Screening crystals of three elements for mean nearest-neighbour distance

The aim is a crystal among 14 crystals of three elements whose mean nearest-neighbour distance is 2.199 Å, within 0.040 Å. The mean nearest-neighbour distance is obtained with PET-OMat-S in UPET 0.3.1 for one candidate after another. For each candidate, the mean atomic mass is known in advance:

| candidate | structure | mean atomic mass (u) |
|---|---|---|
| Si2SnC3 | P6_3mc | 35.2 |
| LaCo2B2 | I4/mmm | 55.7 |
| Al3CuAg | P2/m | 50.5 |
| In2Ag2Bi | P3m1 | 130.9 |
| MnCoSb6 | C2/m | 105.6 |
| InAuPd2 | P3m1 | 131.2 |
| BaWO4 | I4_1/a | 64.2 |
| Mn3Fe3Sn2 | P4mm | 71.2 |
| ReWO6 | P4/mmm | 58.3 |
| V3CrO8 | C2/m | 27.7 |
| Fe3Ni2Pt | P3m1 | 80.0 |
| Tl4Se3S | Fmm2 | 135.8 |
| Hf3TaC4 | R-3m | 95.6 |
| Ti2PdSi3 | C222 | 47.7 |

The choice among crystals of three elements is guided by earlier results. Within crystals of three elements, a higher mean atomic mass mostly comes with a larger mean nearest-neighbour distance.

The search starts with In2Ag2Bi, which gives 2.948 Å. The result exceeds the target. LaCo2B2, whose mean atomic mass is lower at 55.7 u, follows and gives 2.205 Å. This crystal meets the target of 2.199 Å, so the search stops here.